Crystals that contain titanium: screening by volume per atom

Which of these 12 crystals that contain titanium reaches a volume per atom of 13.850 Å³ within 0.200 Å³? Running them in turn with revPBE in SIESTA.

Mean atomic mass for all candidates, known beforehand:

```
candidate          structure  mean atomic mass (u)
TiMo                    Cmmm                 71.91
HfTi3P3C                 R3m                 53.38
Ba2TiNbO6             P4/mmm                 51.14
Ti6TaNbSi8              Fmmm                 49.11
BaTiO3      cubic perovskite                 46.64
TiPdSi                  F222                 60.79
Zr3HfTiN5               Imm2                 57.01
TiO2                fluorite                 26.62
Ba2SrTi3O9              P4mm                 43.32
TiSiO4                  Cmmm                 23.32
Ti3NbN4               P4/mmm                 36.57
BaSrZrTiO6              Pmmm                 46.00
```

For crystals that contain titanium, a higher mean atomic mass mostly goes with a larger volume per atom. That is from earlier results. We use it to pick the next candidate.

First candidate: TiPdSi. Volume per atom: 15.485 Å³. Too high. Next comes HfTi3P3C, whose mean atomic mass is lower at 53.38 u. Its result is 14.943 Å³. From the last two results, a straight line points to a mean atomic mass of about 38.44 u. Ran Ti3NbN4 (36.57 u): 10.097 Å³. Linear estimate: mean atomic mass near 49.59 u. Nearest remaining candidate is Ti6TaNbSi8, at 49.11 u. Got 15.280 Å³. Linear estimate for mean atomic mass: 45.65 u. BaSrZrTiO6 is closest among those left, with 46.00 u. Value 13.966 Å³. This crystal is the one we wanted. Search done after five runs.